Among 13 crystals of space group P3m1, we look for one with a maximum zone-centre phonon frequency without LO shift of 541 cm⁻¹ ± 9 cm⁻¹. Candidates are calculated one by one with MACE-MPA-0+D3(BJ) in MACE 0.3.16.

Earlier calculations give the mean nearest-neighbour distance of each candidate:

| candidate | mean nearest-neighbour distance (Å) |
|---|---|
| Al4TeSeS2 | 2.43 |
| Li4I3Cl | 2.58 |
| MgHgS2 | 2.47 |
| Cd4Pb2SeS5 | 2.63 |
| Zn3Cd2HgSe6 | 2.53 |
| GaIn3Se4 | 2.62 |
| AlGa2P3 | 2.36 |
| GaIn3S4 | 2.49 |
| Ga6As5N | 2.33 |
| GaIn3Te4 | 2.74 |
| Al8Te3Se3S2 | 2.49 |
| Cd3TeSe2 | 2.69 |
| Mg2ZnTe2S | 2.59 |

The choice follows a trend from earlier results for crystals of space group P3m1: where the mean nearest-neighbour distance is larger, the maximum zone-centre phonon frequency without LO shift is mostly lower.

The search starts with Zn3Cd2HgSe6, which yields 224 cm⁻¹. The value is too low. Moving to a smaller mean nearest-neighbour distance, we take AlGa2P3, whose mean nearest-neighbour distance is 2.36 Å, and obtain 448 cm⁻¹. This is too low, so the next candidate has a smaller mean nearest-neighbour distance: Ga6As5N, at 2.33 Å. It gives 541 cm⁻¹. That matches the target of 541 cm⁻¹, and the search among the crystals stops here.